The question here is at which strain along [010] under uniaxial stress the volume per atom of AlGa3As2P2 (Amm2) reaches 22.49 Å³, within 0.03 Å³. Calculations with PBE in VASP 6.6.1 answer it. One thing to be aware of is that the setting cannot be varied freely. Runs are possible at -2.4, -1.2, 0, +1.2 and +2.4 % and at no other values.

At -2.4 %, the starting point, the result is 21.91 Å³. The current result is too low, and stretching a crystal usually gives it more volume. Putting those two together, the next setting to try was 0 %. It gave 22.22 Å³.

From the last two runs, a linear estimate gives about +2.1 %. Taking the nearest available setting, +2.4 %, the result is 22.51 Å³. That is within the tolerance, so the search stops here.

The table below collects all of these runs, in the sequence in which they were carried out.

| strain (%) | volume per atom (Å³) |
|---|---|
| -2.4 | 21.91 |
| 0 | 22.22 |
| 2.4 | 22.51 |